Which biaxial strain in the (010) plane brings the density of Zr4Cu4HgGe (Cmmm) to 8.619 g/cm³? We accept results within 0.007 g/cm³. Each run is done with SevenNet at the SevenNet-0 level. Only the settings -1, -0.5, 0, +0.5 and +1 % are available for runs.

The search begins at -0.5 %, with a result of 8.582 g/cm³. The last result is too low. The relevant physics is that stretching a crystal usually lowers its density. -1 % lies on the side this suggests. Its result is 8.619 g/cm³. This matches 8.619 g/cm³ within the tolerance. No further runs are needed.